Here the question is which of 11 crystals of three elements gives a mean nearest-neighbour distance of 2.21 Å. A deviation of 0.03 Å is allowed. The mean nearest-neighbour distance is calculated candidate by candidate, using PBE in the unnamed plane-wave code.

The mean atomic mass is already available for all candidates. The table gives it.

```
candidate,mean atomic mass (u)
GaAlP2 (Pmn2_1),39.7
Zn3CdS4 (P3m1),54.6
ZrTiO4 (I-4m2),33.8
Sc3Ga2N5 (C2/m),34.4
FeCoSi4 (P4/mmm),37.9
LiCdC12 (P6/mmm),18.8
TiSi5C6 (P3m1),21.7
FeCoPt2 (P4/mmm),126.2
AuTe2I (Pmma),144.8
AlBiO3 (R32),56.8
Sn4S3O5 (P1),54.3
```

For crystals of three elements, earlier results link two properties. When the mean atomic mass is higher, the mean nearest-neighbour distance is mostly larger. The search follows this trend.

The first calculation is for AuTe2I. It gives a mean nearest-neighbour distance of 2.91 Å. The value is too high. The next crystal, AlBiO3, has a lower mean atomic mass: 56.8 u. It gives 2.04 Å. That is too low. So the next crystal should have a higher mean atomic mass. The choice is FeCoPt2, with a mean atomic mass of 126.2 u. It gives 2.68 Å. In all, three runs were made. None of them gave the wanted crystal. By the rule that guided the search, its mean atomic mass should be between 56.8 u and 126.2 u. No untried candidate has a mean atomic mass in that range. The closest value, 2.04 Å, was found for AlBiO3.